# Adjusting the share of In replaced by Al until In6As5P (Pm) has the required lattice parameter c

I looked for the share of In replaced by Al at which the lattice parameter c of In6As5P (Pm) hits 9.9797 Å (tolerance 0.0200 Å), using PET-MAD-S 1.6 in UPET 0.3.1. Runs are only available at 0, 16.7, 66.7, 83.3 and 100 %.

Starting at 16.7 %: 10.4080 Å. Too high, but one run can't show which way to move. A second run at 0 %: 10.5205 Å. A straight line through the last two runs reaches the target at about 80 %. The nearest available setting is 83.3 %, which gives 9.9205 Å. The target is bracketed by 16.7 % and 83.3 %. At 66.7 %, between them, the result is 10.0165 Å. There is no setting that hits 9.9797 Å. It falls between the results of the adjacent settings 66.7 % and 83.3 %, both outside the tolerance. Closest: 66.7 %, with 10.0165 Å. By linear interpolation the target corresponds to about 73 %.

The runs described above, in order:

| share replaced (%) | c (Å) |
|---|---|
| 16.7 | 10.4080 |
| 0 | 10.5205 |
| 83.3 | 9.9205 |
| 66.7 | 10.0165 |